### Search for a given band gap among crystals that contain yttrium

The question was which of 13 crystals that contain yttrium had a band gap of 1.52 eV, within 0.20 eV. The band gap was calculated for one candidate at a time with PBEsol in the unnamed code. The following table lists the volume per atom of every candidate, as obtained in earlier calculations.

| candidate | structure | volume per atom (Å³) |
|---|---|---|
| SrY | Cmmm | 38.143 |
| Y3ScCu4 | Im-3m | 19.205 |
| YZn2 | cubic Laves | 18.272 |
| YSi2 | P6/mmm | 18.591 |
| Ba2YTaO6 | C2/m | 14.808 |
| Y2ScCu2AgO6 | C2 | 14.547 |
| YInCdO4 | R3m | 14.983 |
| LaYO3 | C2/m | 14.702 |
| YScAl2O6 | Imm2 | 9.777 |
| LaY3O6 | P3m1 | 13.935 |
| YGa2N3 | P2_1/m | 12.815 |
| Y2TaP3O | Immm | 19.293 |
| YZn2Si2 | P-3m1 | 18.818 |

For crystals that contain yttrium, earlier results indicated that the band gap was mostly smaller where the volume per atom was larger. This rule guided the search.

1. The calculation for YZn2, the starting candidate, gave 0.00 eV.
2. Since the value fell short of the target, the next candidate was YGa2N3, with a smaller volume per atom of 12.815 Å³. Its result was 1.16 eV.
3. The straight line through the last two points reached the target at a volume per atom near 11.121 Å³. The next candidate was therefore YScAl2O6, whose volume per atom is 9.777 Å³. It gave 3.87 eV.

The search stopped at this point. Its guiding rule, applied to the results obtained so far, pointed to a volume per atom between 9.777 Å³ and 12.815 Å³. No untried candidate had a volume per atom in that interval. The nearest value found was 1.16 eV, for YGa2N3.